This search looked for the biaxial strain in the (0001) plane that brought the maximum atomic spin moment of Hf2CrN3 (P-3m1) to 1.872 μB, with a tolerance of 0.020 μB, using PBE+rVV10L in VASP 6.6.1. Only the settings 0, +1.5, +3 and +4.5 % were available for the runs.

Starting at 0 %, the calculated value was 2.013 μB. A value that was too high came from the first run, which had used the setting at the end of the range. The search therefore continued with +1.5 % on the only side left, and this run gave 1.878 μB. With the result within the tolerance around the target of 1.872 μB, the search was complete after two runs.